Among 13 crystals of four elements, I want the one whose transverse speed of sound comes to 3.0 km/s within 0.1 km/s. The transverse speed of sound is calculated with MACE-MPA-0 in MACE 0.3.16, candidate by candidate.

I already have the mean atomic mass for each of them:

\begin{tabular}{lrr}
\hline
candidate & structure & mean atomic mass (u) \\
\hline
Mg2ZnCd5O8 & Cm & 50.25 \\
Nb2WCN2 & P3m1 & 68.28 \\
RbCaYTe3 & Cmcm & 99.54 \\
ZrSi4Ge4C & Imm2 & 50.61 \\
Ba4BiPO & I4mm & 115.04 \\
Zr6NbGeO16 & C2 & 40.37 \\
Si7Ge3SnC5 & Cm & 37.08 \\
CuAgIrRu & P3m1 & 116.18 \\
Al3Ga2As4P & Imm2 & 55.11 \\
YSc4In3N8 & Pm & 45.33 \\
GaB3SbAs3 & Pmm2 & 56.08 \\
MgAl4HgO8 & F-43m & 32.92 \\
Zn6TeSe4S & P3m1 & 72.32 \\
\hline
\end{tabular}

In earlier results for crystals of four elements, mean atomic masses and transverse speeds of sound mostly move in opposite directions, a higher mean atomic mass with a lower transverse speed of sound. That guides which candidate I try.

Run 1 is RbCaYTe3, giving 1.3 km/s. Since the value is too low, I pick Si7Ge3SnC5, whose mean atomic mass is lower at 37.08 u. Result: 3.2 km/s. Taking the last two results as a straight line, the target lies at a mean atomic mass near 43.65 u, so I calculate YSc4In3N8 (45.33 u) next: 4.2 km/s. YSc4In3N8 does not follow the guide: its result is further off. So mean atomic mass is not the only thing that matters, and I continue. Since the value is too high, I pick Zn6TeSe4S, whose mean atomic mass is higher at 72.32 u. Result: 2.2 km/s. Linear estimate: a mean atomic mass of about 61.52 u. Among the remaining crystals GaB3SbAs3 comes closest at 56.08 u. It gives 2.9 km/s. That is the one. I stop here.